**Screening crystals that contain carbon for a chosen density**

Which of 8 crystals that contain carbon has a density of 6.62 g/cm³, within 0.10 g/cm³? We calculate the density one candidate at a time with HSE12s in the unnamed code. We already have the mean atomic mass for each crystal, listed below.

```
candidate	mean atomic mass (u)
Si4Ge3C (P-43m)	42.8
ScTl3C3 (P6_3/mmc)	99.2
Si4GeC3 (P-43m)	27.6
SiC (zinc blende)	20.0
ScAl3C3 (P6_3/mmc)	23.1
ScIn3C3 (P6_3/mmc)	60.8
Si2GeC (P-4m2)	35.2
ScGa3C3 (P6_3/mmc)	41.5
```

Among crystals that contain carbon, mean atomic mass and density mostly rise together: a higher mean atomic mass tends to mean a higher density. This guides our choice.

We start with ScTl3C3, which gives 9.95 g/cm³. This is too high, so we pick a crystal with a lower mean atomic mass: ScIn3C3, at 60.8 u. It gives 6.62 g/cm³. This is the crystal we wanted. We stop here.